**Search among crystals that contain germanium for a crystal with a given shear modulus**

To find a shear modulus of 45 GPa within 3 GPa among 10 crystals that contain germanium, candidates are calculated one at a time with PET-OMat-S+D3(BJ) in UPET.

From earlier calculations, the candidates have the following volumes per atom.

```
candidate	structure	volume per atom (Å³)
SrAlGeH	P3m1	18.76
Cd2GeSnP4	P1	23.84
Mg2GeSnN4	Pc	12.90
SiGeSn4C4	I-4	16.51
Hf2GeN4	Imma	12.25
Si5GeN8	Pm	10.76
Zn2GeSnN4	Pc	12.52
GeSn2Se6	C2/m	24.26
Si3Ge3N8	R3	10.48
SiGe5P6	Cm	19.32
```

Previous results for crystals that contain germanium link a larger volume per atom mostly to a lower shear modulus, and the choice is based on this.

The first candidate, Si3Ge3N8, gives 121 GPa. Too high. The next candidate has a larger volume per atom: Cd2GeSnP4, at 23.84 Å³, gives 29 GPa. A smaller volume per atom should raise the result, so SrAlGeH (18.76 Å³) is calculated next, giving 44 GPa. This is the crystal sought, and the search ends.